Selection of crystals that contain molybdenum by formation energy

The aim was to find which of 12 crystals that contain molybdenum had a formation energy of −1.59 eV/atom, within 0.08 eV/atom. The formation energy was calculated for one candidate at a time with PBEsol in Quantum ESPRESSO.

Before the search, the mean nearest-neighbour distance of each candidate was already known from earlier calculations:

```
candidate,structure,mean nearest-neighbour distance (Å)
TiV2MoN4,P-3m1,2.07
Na2MoSnO6,R-3,2.01
TaVMoO8,Cm,1.79
TaMoN2,P-3m1,2.18
ZrTi2MoSi4,Pmmm,2.57
NiMo2,I4/mcm,2.48
WMoTeO9,P2/m,1.90
HfMoN,P3m1,2.14
W2Mo,I4/mmm,2.72
RuMo,WC type,2.71
Nb2MoB6,R-3m,1.97
YInMoSnS8,I-4m2,2.36
```

The choice of the next candidate was guided by earlier results for crystals that contain molybdenum: in these, a larger mean nearest-neighbour distance was mostly found together with a higher formation energy. The search started from Nb2MoB6, which gave −0.64 eV/atom. The value exceeded the target, so the search moved to a smaller mean nearest-neighbour distance, taking TaVMoO8 (1.79 Å). It gave −2.37 eV/atom. A straight line through the last two results put the target at a mean nearest-neighbour distance of about 1.87 Å. Of the crystals left, WMoTeO9 came nearest (1.90 Å), and it gave −1.61 eV/atom. With this, the crystal matching −1.59 eV/atom had been found, after three runs.